Searching films that contain cobalt for a chosen density of states near the Fermi level

Among 11 films that contain cobalt, we look for one with a density of states near the Fermi level of 1.14 states/eV per atom, to within 0.03 states/eV per atom. Each candidate is calculated in turn with PBE, using VASP 6.6.1. Before choosing, we list the mean nearest-neighbour distance of each candidate, which earlier calculations have already provided.

```
candidate        crystal structure                     film  mean nearest-neighbour distance (Å)
NbAlCo2(110)                P4/mmm                    5.9 Å                                 2.52
Co3Te4S2(010)                    –    9 Å, S at the surface                                 2.40
TaCo3(0001)                   R-3m                   16.7 Å                                 2.49
CoPd(10-10)                   R-3m                    5.4 Å                                 2.48
FeCo2(0001)                      –  12 Å, Co at the surface                                 2.48
TiCo(110)                CsCl type                    8.4 Å                                 2.48
AlCo(010)                     C2/m                    7.7 Å                                 2.44
Co3Ag(100)                  I4/mmm                    3.7 Å                                 2.45
CoPtMo2Si2(110)                  –   8 Å, Pt at the surface                                 2.39
AlCo2Ni2Pt(001)                  –  13 Å, Al at the surface                                 2.53
CoNiSiGe(100)                 P2_1                    9.1 Å                                 2.34
```

Earlier results for films that contain cobalt show that those with a larger mean nearest-neighbour distance mostly have a higher density of states near the Fermi level, and this guides the choice. The first candidate is CoNiSiGe(100), and its density of states near the Fermi level comes out as 0.54 states/eV per atom. Since the value is too low, we pick a candidate with a larger mean nearest-neighbour distance. That is CoPd(10-10), at 2.48 Å, which yields 1.21 states/eV per atom. Since the value is too high, we pick a candidate with a smaller mean nearest-neighbour distance. That is Co3Ag(100), at 2.45 Å, which yields 1.12 states/eV per atom. So this is the crystal in question, and no further candidates need to be checked.